**Setting the mean nearest-neighbour distance of SiGe2Sn (P-4m2) through the strain along [001] under uniaxial stress**

At which strain along [001] under uniaxial stress does the mean nearest-neighbour distance of SiGe2Sn (P-4m2) come to 2.5169 Å, within 0.0007 Å? I answered this with calculations using WC in GPAW. Only 0, +1.2, +2.4 and +3.6 % can be used as settings.

Starting at 0 %, I obtain 2.5024 Å. The value so far is too low. Since stretching a crystal usually moves its atoms apart, I moved to +2.4 %, which gave 2.5122 Å. A straight line through the last two runs reaches the target at about +3.6 %. The nearest available setting is +3.6 %, which gives 2.5168 Å. The value is within the tolerance, so the search was complete after three runs.